**Selection among crystals of two elements by volume per atom**

Candidates: 12 crystals of two elements. The volume per atom of each is calculated in turn with TPSS in VASP until one reaches 13.67 Å³ within 0.80 Å³.

The table below gives the mean atomic mass of every candidate, which is known beforehand.

```
candidate	mean atomic mass (u)
BeCo (CsCl type)	33.97
V2Co (antifluorite)	53.61
TlAs2 (P6/mmm)	118.07
GeC7 (Cm)	19.59
YSb (rock salt)	105.33
Ta2C (CdI2 type)	124.64
ZnSe (rock salt)	72.18
Ti2Cd (I4/mmm)	69.38
PbSe (rock salt)	143.09
TaNi3 (I4/mmm)	89.26
HgS (zinc blende)	116.33
NbN (NiAs type)	53.46
```

For crystals of two elements, earlier results show that those with a higher mean atomic mass mostly have a larger volume per atom. The next candidate is chosen on this basis.

Starting with GeC7, the calculated volume per atom is 7.33 Å³. Since the value falls short of the target, NbN is chosen next for its higher mean atomic mass of 53.46 u. Result: 11.12 Å³. Joining the last two results by a straight line gives a mean atomic mass of roughly 76.25 u for the target. The closest candidate left is ZnSe, with 72.18 u. It gives 18.90 Å³. By a linear estimate from the last two results, the target lies at a mean atomic mass near 59.60 u. V2Co, at 53.61 u, is the closest remaining candidate and gives 13.88 Å³. This crystal is the one sought. The search is complete.